The aim is to find which of 9 crystals that contain antimony has a density of states near the Fermi level of 0.58 states/eV per atom, within 0.04 states/eV per atom. The density of states near the Fermi level is calculated for one candidate at a time with LDA in SIESTA. These calculations used structures relaxed in advance with PBEsol.

The candidates and their known mean atomic mass are listed below.

```json
[
  {"candidate": "Al2Ga2SbN3 (Pm)", "mean atomic mass (u)": 45},
  {"candidate": "Mn3PtRu2Sb3 (P3m1)", "mean atomic mass (u)": 103},
  {"candidate": "GaB2SbN2 (P3m1)", "mean atomic mass (u)": 40},
  {"candidate": "Mn3Co2PtSb3 (P3m1)", "mean atomic mass (u)": 94},
  {"candidate": "Co2Sb (P4/nmm)", "mean atomic mass (u)": 80},
  {"candidate": "CrSb2 (Pnnm)", "mean atomic mass (u)": 99},
  {"candidate": "CaMn2Sb2 (P-3m1)", "mean atomic mass (u)": 79},
  {"candidate": "BaCrSb2 (I4/mmm)", "mean atomic mass (u)": 108},
  {"candidate": "AlB3Sb2N2 (P3m1)", "mean atomic mass (u)": 41}
]
```

Earlier results for crystals that contain antimony show that a higher mean atomic mass mostly goes with a higher density of states near the Fermi level. This tendency guided the choice of candidates. The first calculation, for Mn3Co2PtSb3, yields a density of states near the Fermi level of 0.43 states/eV per atom. This result is too low, so a crystal with a higher mean atomic mass is taken next: Mn3PtRu2Sb3, with 103 u. It gives 0.67 states/eV per atom. A linear estimate from the last two results places the target near a mean atomic mass of 100 u. The closest remaining candidate is CrSb2 (99 u), which gives 0.59 states/eV per atom. CrSb2 yields 0.59 states/eV per atom, which satisfies the target of 0.58 states/eV per atom, and the search ends after three runs.